# Finding the pressure that gives AlB3PN3 (Pmm2) a desired band gap

At which pressure does the band gap of AlB3PN3 (Pmm2) come to 1.16 eV, within 0.01 eV? We settle this by calculations with LDA in ABINIT. Before these calculations, all structures were relaxed with PBE+D3(BJ). Calculations are available only at the following settings: 0, 1.5, 3 and 4.5 GPa.

The search opens with a run at 0 GPa, which gives 1.26 eV.

Starting at the limit of the range, the first run gave too high a value. The remaining settings all lie on one side of it. Of these, 3 GPa comes next. Its run gives 1.07 eV.

Following a straight line through the previous two results leads to about 1.6 GPa, so the next run is at 1.5 GPa. It gives 1.16 eV.

This is within the tolerance, so the search ends here after three runs.